The task is to find, among 11 crystals of two elements, a crystal with a Debye temperature of 144.7 K, within 20.0 K. Each candidate is calculated in turn with PET-MAD-S 1.6+D3(BJ) in UPET.

Here are the candidates together with their known mean atomic mass.

| candidate | mean atomic mass (u) |
|---|---|
| SrO (rock salt) | 51.8 |
| Sn3N4 (Fd-3m) | 58.9 |
| GaSb (wurtzite) | 95.7 |
| GeC (wurtzite) | 42.3 |
| GaN (wurtzite) | 41.9 |
| GaP (wurtzite) | 50.3 |
| HfO2 (Pa-3) | 70.2 |
| CdTe (P6_222) | 120.0 |
| SrS (rock salt) | 59.8 |
| HgTe (wurtzite) | 164.1 |
| GaAs (wurtzite) | 72.3 |

Earlier results give us a hint for crystals of two elements. Those whose mean atomic mass is higher mostly have a Debye temperature that is lower, so we pick candidates with that in mind.

We start with GaN, whose Debye temperature comes out as 623.1 K.

That is too high, so the next candidate should have a higher mean atomic mass: CdTe, with 120.0 u. It gives 172.2 K.

With the result above the target, the next choice is HgTe, which has a higher mean atomic mass of 164.1 u. Its result is 132.7 K.

This is close enough, so the search ends with this crystal after three runs.